# Biaxial strain in the (100) plane and the in-plane stress of YSc2AlN4 (Cm): locating a target value

We want the in-plane stress of YSc2AlN4 (Cm) to be 4.739 GPa, within 0.600 GPa. The question is which biaxial strain in the (100) plane gives this. Calculations with PET-OMAD-S in UPET answer it. The allowed settings are -1.5, -0.75, +0.75 and +1.5 %. We cannot run a calculation at any other setting.

At -1.5 %, the first calculation gives -6.706 GPa. We have a value that is too low. It is known that more stretching needs more tensile stress. This points to +0.75 % as the next setting. That run gives 3.019 GPa. The last two runs define a straight line. On it, the target lies at roughly +1.15 %. The closest setting we can use is +1.5 %, which gives 5.912 GPa. The settings +0.75 % and +1.5 % are neighbours. The target 4.739 GPa lies between their results, but neither result is within the tolerance. The closest is +1.5 %, with 5.912 GPa. A straight line between the two results reaches the target at about +1.20 %.